The question was at which biaxial strain in the (001) plane the volume per atom of Cd2SeS (P-4m2) would reach 27.34 Å³, within 0.05 Å³, and we answered it with PBE calculations in VASP. Only the settings -3.6, -2.4, -1.2 and 0 % are admissible for the calculations.

We started at 0 % and got 27.90 Å³. Since stretching a crystal usually gives it more volume, and our value was too high, we went to -2.4 % next. It came out at 27.45 Å³. That step went the right way but not far enough, so we went further, to -3.6 %. It gave 27.20 Å³. In the end no setting worked. The target of 27.34 Å³ lay between the results for -3.6 % and -2.4 %, which were neighbours, but neither result fell within the tolerance. The closer one was -2.4 %, with 27.45 Å³. A straight line between the two results reached the target at about -2.9 %.